### Crystals of space group P3m1: selection by effective electron mass

For 11 crystals of space group P3m1, the question is which one reaches an effective electron mass of 0.48 mₑ within 0.03 mₑ. One candidate after another is calculated with PBE, using CP2K 2026.2. The following table lists the band gap of each candidate, known from earlier calculations.

```
candidate   band gap (eV)
Zn5PbSe3S3           0.70
CsAu3AsCl            0.56
GaBP2                0.38
CaHfS3               1.20
La3Sc2InN6           0.54
Zn3Pb5SeS7           0.72
ZnSnO2               0.55
Ge2SnTe2Se           0.49
ZrHfSnO6             2.41
LaLu2AlO6            2.80
Sc2Ga3InN6           0.64
```

For crystals of space group P3m1, earlier results indicate that the effective electron mass is mostly larger where the band gap is larger. This trend guides the choice.

For the first candidate, Ge2SnTe2Se, the effective electron mass comes out as 0.30 mₑ.

Because the last result is too low, CaHfS3 is chosen next for its larger band gap, 1.20 eV. It yields 0.97 mₑ.

From a straight line through the two latest points, a band gap of about 0.68 eV is expected to meet the target. Next comes Zn5PbSe3S3, whose band gap of 0.70 eV is the closest available, with a result of 0.82 mₑ.

A smaller band gap is needed after this high result, and La3Sc2InN6, at 0.54 eV, is calculated next, giving 0.48 mₑ.

That crystal meets the target of 0.48 mₑ, and the search stops here.